### Screening of crystals that contain vanadium for a target formation energy

Target: a formation energy of -0.443 eV/atom, within 0.100 eV/atom, among 11 crystals that contain vanadium. Each candidate is calculated in turn with r2SCAN in VASP.

Known mean nearest-neighbour distance of the candidates, from previous calculations:

| candidate | mean nearest-neighbour distance (Å) |
|---|---|
| VO2 (P4_2/mnm) | 1.90 |
| Li6VBr8 (Fm-3m) | 2.69 |
| ZrTiV2Si8 (C222) | 2.51 |
| Hf2VC3 (P2_1/m) | 2.19 |
| HfV2 (cubic Laves) | 2.72 |
| V4AsPC2 (P-6m2) | 2.17 |
| V6WN7 (R-3) | 2.02 |
| Zr3V2N5 (Immm) | 2.21 |
| ZrTi2VSi4 (Pmm2) | 2.56 |
| V2WMoO10 (P-4) | 1.73 |
| V3Re7 (P3m1) | 2.67 |

The choice was guided by earlier results for crystals that contain vanadium: where the mean nearest-neighbour distance is larger, the formation energy is mostly higher as well. A first calculation, for HfV2, gives 0.058 eV/atom. To bring the result down, ZrTi2VSi4 is calculated next, with a smaller mean nearest-neighbour distance of 2.56 Å. It gives -0.459 eV/atom. This crystal matches the target, so the search is stopped. Total: two runs.